The question here is at which biaxial strain in the (001) plane the density of KLaRu2O6 (P4/mmm) reaches 6.34 g/cm³, within 0.01 g/cm³. I answered it with SevenNet-0 calculations in SevenNet. Keep in mind that we can run it at -2.25, -1.5, -0.75 and 0 %, and at no other setting.

Starting at 0 %, the result was 6.28 g/cm³. The value so far is too low. Since stretching a crystal usually lowers its density, the next setting belongs on the side that corrects this, so I tried -1.5 %, which gives 6.39 g/cm³. A straight line through the last two runs reaches the target at about -0.82 %. The nearest setting available is -0.75 %, which gave 6.34 g/cm³. That meets the target within the tolerance, so there was no need to go further. In all, the search used three runs.